### Adjusting pressure to reach a set density in NiPdRh4S8 (F-43m)

The aim was to find the pressure at which the density of NiPdRh4S8 (F-43m) reached 6.089 g/cm³, within 0.020 g/cm³. Calculations with MACE-MPA-0 in MACE were used to answer this. Only the settings 0, 1.5, 3 and 6 GPa were available for the runs.

At 0 GPa, the first run gave 5.789 g/cm³. At this point the result was too low. It is known that pressure raises the density. The search therefore moved to 1.5 GPa, which gave 5.875 g/cm³. The last two runs, joined by a straight line, pointed to about 5.2 GPa. At 6 GPa, the closest available setting, the result was 6.093 g/cm³. This met the tolerance, and no further runs were needed. In total, three runs were made.